The mean nearest-neighbour distance of KPH2SeO3 (Cm) and the shear strain between [100] and [010] that delivers it

The question is simple: for which shear strain between [100] and [010] does the mean nearest-neighbour distance of KPH2SeO3 (Cm) come to 1.533 Å, within a margin of 0.001 Å? Calculations with PBEsol in VASP supply the answer. The calculations can only be run at a fixed set of settings, however: 0, +1.2, +2.4 and +3.6 %.

We begin at 0 %, which yields 1.536 Å. The search began at an extreme setting, and the result came out too high. That leaves settings on one side only. Trying +2.4 % next gives 1.530 Å. If the last two results are joined by a straight line, the target lies at about +1.2 %. The nearest setting available, +1.2 %, gives 1.533 Å. The result is within the tolerance, so the search finishes after three runs.

For reference, all the runs are gathered in the table that follows, in the order they were made.

| strain (%) | mean nearest-neighbour distance (Å) |
|---|---|
| 0 | 1.536 |
| 2.4 | 1.530 |
| 1.2 | 1.533 |